This section records a search for the biaxial strain in the (001) plane that brings the strain normal to the plane of V2O5 (P2_1/m) to -2.35 %, with a tolerance of 0.30 %. All runs use PET-OMAD-S+D3(BJ) in UPET 0.3.1. Calculations are available only at the following settings: -2.4, -1.2, +1.2 and +2.4 %.

A first calculation at -1.2 % gives 1.45 %.

The next run uses +2.4 % and gives -2.40 %. This choice follows from the value so far being too high, since a crystal that is stretched in a plane usually gets thinner across it.

This is within the tolerance, and the search ends after two runs.

Between the runs, interpolation puts exactly -2.35 % at about +2.35 %.